Among 12 films with (11-20) faces that contain sulfur, which reaches an ionisation energy of 6.31 eV to within 0.07 eV? VASP 6.6.1 calculations with LAK, one candidate at a time, will tell. Geometries come from an earlier relaxation with PBEsol.

The band gap of each candidate is known from earlier calculations:

```
candidate,crystal structure,film,band gap (eV)
MgCdSeS(11-20),R3m,8.3 Å,2.937
Ge2SnS3(11-20),P3m1,5.8 Å,0.622
Pb2SeS(11-20),R-3m,8.5 Å,1.613
Pb5TeSe2S2(11-20),R-3m,8.6 Å,1.459
CdHgTeS(11-20),–,"9 Å, S at the surface",0.904
NaBiS2(11-20),R-3m,8.0 Å,2.231
CdHgS2(11-20),R3m,8.3 Å,1.645
Hg2SeS(11-20),P3m1,8.5 Å,1.237
Mg2ZnCdS4(11-20),R-3m,3.7 Å,3.196
Na2YBiS4(11-20),–,"8 Å, Y at the surface",3.151
ScCuS2(11-20),P3m1,9.3 Å,1.377
Cd2SeS(11-20),P3m1,8.4 Å,2.381
```

The band gap serves as a guide here, since earlier results for films with (11-20) faces that contain sulfur show that a larger band gap mostly comes with a higher ionisation energy.

First run: Hg2SeS(11-20), giving 5.82 eV.

The value falls short of the target, so the next candidate has a larger band gap. CdHgS2(11-20), at 1.645 eV, gives 6.10 eV.

Linear estimate: band gap ≈ 1.951 eV. Closest remaining candidate: NaBiS2(11-20), at 2.231 eV. Result: 4.98 eV.

Against the rule of thumb, the value for NaBiS2(11-20) is further from the target. The band gap is clearly not the whole story. Since that is too low, Mg2ZnCdS4(11-20), with a larger band gap of 3.196 eV, is next. Result: 6.68 eV.

A straight line through the last two results gives a target band gap of about 2.986 eV. MgCdSeS(11-20), at 2.937 eV, is the closest one left and yields 6.57 eV.

The linear estimate is a band gap of about 2.325 eV. Of the remaining candidates, Cd2SeS(11-20) comes closest with 2.381 eV, and it gives 6.34 eV.

This crystal matches the target value 6.31 eV, so the search stops after six runs.